At what biaxial strain in the (100) plane does the volume per atom of Al3FeCo4 (P4/mmm) reach 11.767 Å³, to within 0.020 Å³? This question is addressed here by calculations with PBE in GPAW. The set of settings at which calculations were possible is limited to 0, +1, +2 and +3 %.

A first run is made at 0 %, giving 11.670 Å³. Given that the present result is too low, and given that stretching a crystal usually gives it more volume, the appropriate next setting is +2 %. It gives 11.893 Å³. On a linear estimate from the last two points, the target should be reached at roughly +0.9 %. At +1 %, the nearest setting available, the calculation gives 11.772 Å³. The result at +1 %, 11.772 Å³, satisfies the target, so +1 % is taken as the answer.